At which biaxial strain in the (0001) plane does the density of NbWTeS3 (P3m1) reach 7.073 g/cm³, within 0.020 g/cm³? I answered this with PBE+D3(BJ) calculations in VASP. Runs are possible at -1.6, -0.8, 0, +0.8 and +1.6 % and at no other settings.

I began with 0 % and got 7.118 g/cm³. The result so far is too high. Since stretching a crystal usually lowers its density, I moved to +0.8 %, which gives 7.021 g/cm³. The search ends without a match. The target of 7.073 g/cm³ lies between the results for 0 % and +0.8 %, which are neighbouring settings, but neither is within the tolerance. The closest is 0 %, with 7.118 g/cm³. A straight line between the two results reaches the target at about +0.37 %.